# Selection of a crystal with a given mean nearest-neighbour distance from crystals of three elements

The question is which of 11 crystals of three elements has a mean nearest-neighbour distance of 2.72 Å, within 0.04 Å. The mean nearest-neighbour distance is calculated for one candidate at a time with rSCAN in VASP. The candidates are listed with their known mean atomic mass.

| candidate | structure | mean atomic mass (u) |
|---|---|---|
| Al10WMo | P321 | 46 |
| Al2CoCu | P-6m2 | 44 |
| MgSiN2 | R3m | 20 |
| NdAu2Ge2 | I4/mmm | 137 |
| Y2Be3As4 | P-6m2 | 56 |
| GaHO2 | Pnma | 26 |
| In2CN | R-3m | 64 |
| K2PdO2 | Immm | 43 |
| MnNi2Sb | Heusler | 74 |
| Al4As3P | Pm-3m | 45 |
| ScAlN2 | P3m1 | 25 |

For crystals of three elements, earlier results indicate that the mean nearest-neighbour distance is mostly larger when the mean atomic mass is higher. This trend was applied when selecting candidates.

A first calculation for Al4As3P yields 2.60 Å. The result is below the target. Y2Be3As4, whose mean atomic mass is higher (56 u), is calculated next, and 2.33 Å is obtained. Against the rule of thumb, Y2Be3As4 led further from the target, which shows that more than the mean atomic mass matters. The search is continued nonetheless. With the result below the target, MnNi2Sb is calculated next, as its mean atomic mass of 74 u is higher. This yields 2.61 Å. Too low a value is found, so the search moves to a higher mean atomic mass. For NdAu2Ge2, with 137 u, 2.70 Å is obtained. With this, the sought crystal is found, and no further candidates were calculated.